Search over biaxial strain in the (001) plane for a wanted volume per atom of FePdB2 (Amm2)

Runs with PET-OMat-S in UPET were made to find the biaxial strain in the (001) plane at which FePdB2 (Amm2) had a volume per atom of 9.44 Å³, within 0.01 Å³. Calculations could be carried out only at -1.2, 0, +1.2 and +2.4 %.

Starting at +1.2 %, the calculated value was 9.36 Å³. Because stretching a crystal usually gives it more volume, a result that was too low indicated which side to search next. The workflow ran +2.4 % and obtained 9.44 Å³. The tolerance was met at this point, and the search ended.